To find which of 15 films with (010) faces that contain nickel reaches a density of states near the Fermi level of 0.88 states/eV per atom (within 0.02 states/eV per atom), I calculated candidates one after the other using PBE in CP2K 2026.2. For each candidate, the mean nearest-neighbour distance is known from previous calculations:

| candidate | crystal structure | film | mean nearest-neighbour distance (Å) |
|---|---|---|---|
| CoNi2IrSi4(010) | – | 12 Å, Co at the surface | 2.297 |
| NiPtW(010) | Imm2 | 5.6 Å | 2.600 |
| CoNiSi2(010) | Pmc2_1 | 11.5 Å | 2.259 |
| Ni2IrRuSi4(010) | – | 12 Å, Ru at the surface | 2.320 |
| Ni2SiGe(010) | Pmc2_1 | 11.3 Å | 2.309 |
| NiPdSiGe(010) | Pmc2_1 | 5.9 Å | 2.376 |
| NiSi(010) | Pmmn | 9.9 Å | 2.322 |
| NiPdSi2(010) | Pmn2_1 | 5.4 Å | 2.352 |
| NiAs2(010) | Pnnm | 5.8 Å | 2.357 |
| HfNi(010) | – | 15 Å, Hf at the surface | 2.616 |
| BaNi2As2(010) | C2/m | 8.4 Å | 2.519 |
| NiPd2IrGe2(010) | P2_1/m | 7.5 Å | 2.450 |
| YNi(010) | Pnma | 8.2 Å | 2.578 |
| Hf2TiNi3(010) | – | 15 Å, Ti at the surface | 2.579 |
| ZrHf2Ni3(010) | – | 15 Å, Zr at the surface | 2.616 |

Among films with (010) faces that contain nickel, a larger mean nearest-neighbour distance has mostly gone with a higher density of states near the Fermi level in earlier results. That steered which candidate I picked next.

First up was BaNi2As2(010), with a result of 0.73 states/eV per atom.

Since the result was too low, I moved to a crystal with a larger mean nearest-neighbour distance, NiPtW(010) (2.600 Å), and got 1.46 states/eV per atom.

A straight line through the last two results puts the target at a mean nearest-neighbour distance of about 2.536 Å. Of the candidates left, YNi(010) comes nearest (2.578 Å), and it gave 0.77 states/eV per atom.

The last two results, joined by a straight line, point to a mean nearest-neighbour distance of about 2.582 Å. Among those left, Hf2TiNi3(010) is closest with 2.579 Å. Its result was 0.89 states/eV per atom.

That matches the target of 0.88 states/eV per atom, so the search among the crystals ended here after four runs.